This entry records a search among 8 crystals of space group I-4m2 that contain arsenic for one with a formation energy of −0.3273 eV/atom, to within 0.0080 eV/atom. Candidates are calculated one after another using PBE+D3 in CP2K. From previous calculations, the following values of the volume per atom are known for the candidates.

| candidate | volume per atom (Å³) |
|---|---|
| AlGa2SbAs2 | 25.347 |
| Al2GaAs2P | 22.383 |
| AlGa2BiAs2 | 26.226 |
| Al3Sb2As | 27.499 |
| AlGa2As2P | 22.408 |
| Al3Ga4As6P | 22.982 |
| Al3Ga4BiAs6 | 24.597 |
| Al3Ga4SbAs6 | 24.281 |

In earlier work on crystals of space group I-4m2 that contain arsenic, crystals with a larger volume per atom have mostly shown a higher formation energy. The next candidate is chosen with this in mind.

Starting with Al3Ga4SbAs6, the result was −0.3666 eV/atom.

The value lies below the target. The next calculation was for AlGa2SbAs2, which has a larger volume per atom (25.347 Å³), and the result was −0.3179 eV/atom.

The straight line through the two latest results met the target at a volume per atom of about 25.141 Å³, and Al3Ga4BiAs6, at 24.597 Å³, was the nearest candidate left. It gave −0.3228 eV/atom.

This identifies the crystal in question, and no further candidates were examined.